### A target band gap among crystals that contain lithium

Calculations with optB88-vdW in VASP are run on one candidate at a time to find which of 12 crystals that contain lithium has a band gap of 2.26 eV, within 0.10 eV. Structural relaxation was done in a separate, earlier step with PBE, and the values here were computed on the resulting structures. Before any calculation of the target property, the mean atomic mass of every candidate was already available, as listed below.

\begin{tabular}{lrr}
\hline
candidate & structure & mean atomic mass (u) \\
\hline
Li2AgSn & Heusler & 60.1 \\
LiInO2 & I4\_1/amd & 38.4 \\
LiTaO3 & P4/mbm & 47.2 \\
LiCuHBr & R3m & 37.8 \\
Li2ZrWO6 & R3 & 38.5 \\
Li2HfN2 & P-3m1 & 44.1 \\
LiIn2CuSe4 & I-4 & 77.0 \\
Li2Ga4PtRh & R-3m & 73.8 \\
Li2ZnSnS4 & I-4 & 40.8 \\
LiBeP & P4/nmm & 15.6 \\
LiAlO2 & I4\_1/amd & 16.5 \\
LiGaO2 & I4\_1/amd & 27.2 \\
\hline
\end{tabular}

Among crystals that contain lithium, earlier results indicate that a higher mean atomic mass mostly goes with a smaller band gap, so the search was steered by the mean atomic mass of each candidate. A first calculation, for LiIn2CuSe4, returns 0.36 eV. The value falls short, so Li2AgSn is calculated next, as its mean atomic mass of 60.1 u is lower. This gives 0.00 eV. Contrary to the rule of thumb, Li2AgSn took the value further from the target. The mean atomic mass evidently does not decide the outcome by itself, and the search goes on. Being below the target, this calls for a lower mean atomic mass. The next candidate is therefore LiCuHBr, whose mean atomic mass of 37.8 u leads to 2.31 eV. This crystal is therefore the one the search was looking for, found after three runs.